Question: at which biaxial strain in the (11-20) plane does the density of GeSn3C2 (P6_3mc) reach 6.29 g/cm³, within 0.02 g/cm³? Answered by calculations with PBEsol in VASP 6.6.1. The calculations can be done at -1.5, 0, +1.5 and +3 % and at no other settings.

First run at −1.5 %: 6.54 g/cm³. Current value: too high. Since stretching a crystal usually lowers its density, the next setting is 0 %. Result: 6.41 g/cm³.

A straight line through the last two runs reaches the target at about +1.4 %. Nearest available setting +1.5 %: 6.30 g/cm³. That meets the target 6.29 g/cm³ within tolerance. Search stopped after three runs.